Using PBEsol in Quantum ESPRESSO, we look for the biaxial strain in the (0001) plane at which Si3Ge3N8 (P-6) has a band gap of 3.37 eV, give or take 0.02 eV. The settings we can compute are limited to -1.6, -0.8, 0, +0.8 and +1.6 %.

The starting point is 0 %, with a result of 3.20 eV. Too low so far. Since one run gives no direction, we add a run at +0.8 % and get 3.03 eV. Drawing a straight line through the last two results puts the target at about -0.80 %. We run at -0.8 %, the closest setting available, and get 3.33 eV. We are getting closer but have not reached the target yet, so we continue to -1.6 %, which gives 3.37 eV. That falls within the tolerance, which finishes the search after four runs.